Which pressure gives ScAlO3 (R3c) a volume per atom of 9.55 Å³ within 0.02 Å³? Calculations with PBEsol in GPAW 26.7.0 answer this. No settings other than 0, 2.5, 5 and 7.5 GPa can be run.

The first run, at 0 GPa, gives 9.81 Å³.
The value so far is too high. Since pressure lowers the volume per atom, the next run uses 2.5 GPa, which gives 9.68 Å³.
The last two runs, joined by a straight line, point to about 5.0 GPa. At 5 GPa, the nearest setting available, the result is 9.56 Å³.
The run at 5 GPa gives 9.56 Å³, which is close enough to 9.55 Å³. In total, three runs were needed.